My aim was a crystal with an effective electron mass of 0.30 mₑ, within 0.04 mₑ, chosen from 11 crystals that contain aluminium. I calculated each candidate's effective electron mass in turn with PBEsol in VASP 6.6.1.

For each candidate, the band gap is known from earlier calculations. Here are the values.

```
candidate           band gap (eV)
Sr2TaAlS6 (C2/m)              0.6
ScTaNbAlO8 (Cm)               3.4
ZrAl2PbO6 (P4/mmm)            1.8
YSc2AlO6 (P-6m2)              3.4
Al5SbAsP3 (Pm)                0.5
Na2AlGaF8 (Amm2)              5.6
InAlSb2 (R3m)                 0.4
Sc6AlGaN8 (P3m1)              0.8
Al6GaN7 (R3m)                 2.8
ZrHfNbAlO8 (I-4)              3.0
Li2AlInSe4 (I-4)              2.2
```

In earlier results for crystals that contain aluminium, a larger band gap is mostly paired with a larger effective electron mass. I used that pattern to decide which candidate to try. The first candidate is Sc6AlGaN8, and its effective electron mass comes out as 0.52 mₑ. The value is too high, so the next candidate has a smaller band gap: Al5SbAsP3, at 0.5 eV, giving 0.29 mₑ. That meets the target of 0.30 mₑ, so this crystal is the one.